**Selecting among films that contain phosphorus by band gap**

This section searches 9 films that contain phosphorus for a band gap of 1.28 eV, with a tolerance of 0.07 eV. The calculations use PBEsol in Quantum ESPRESSO 7.5 and proceed candidate by candidate. The following table gives the mean nearest-neighbour distance of the candidates. The values come from earlier calculations.

```
candidate       crystal structure    film  mean nearest-neighbour distance (Å)
LaP(001)                rock salt  12.0 Å                                2.921
GaPN2O(010)                    Cm   8.8 Å                                1.636
GaIn3P4(11-20)                R3m   4.1 Å                                2.414
Hg2P3Cl(001)                 C2/c  11.2 Å                                2.399
BP(110)               zinc blende   6.4 Å                                1.908
Ba2Sr2P2O(100)             I4/mmm  12.1 Å                                2.751
SrCaPBr(110)               P4/mmm   6.1 Å                                2.924
NbP2(100)                    C2/m   7.7 Å                                2.382
BaNiAgP2(100)               I-4m2   6.2 Å                                2.451
```

Among films that contain phosphorus, a larger mean nearest-neighbour distance has in earlier results mostly gone together with a smaller band gap. The search draws on this tendency. We begin with LaP(001), which gives 0.00 eV. Too low a result points to a crystal with a smaller mean nearest-neighbour distance. The choice is NbP2(100), with 2.382 Å. It yields 0.00 eV. The next candidate, BP(110), has a smaller mean nearest-neighbour distance of 1.908 Å, since the last result was too low. It gives 0.53 eV. The result falls short of the target. We therefore turn to GaPN2O(010), whose mean nearest-neighbour distance of 1.636 Å is smaller. Its value is 2.82 eV. The rule that guided the search, together with the results obtained, points to a mean nearest-neighbour distance between 1.636 Å and 1.908 Å. No candidate that remains untried has a mean nearest-neighbour distance in this range. The search therefore ends here without a result. Of the crystals computed, BP(110) came closest, with 0.53 eV.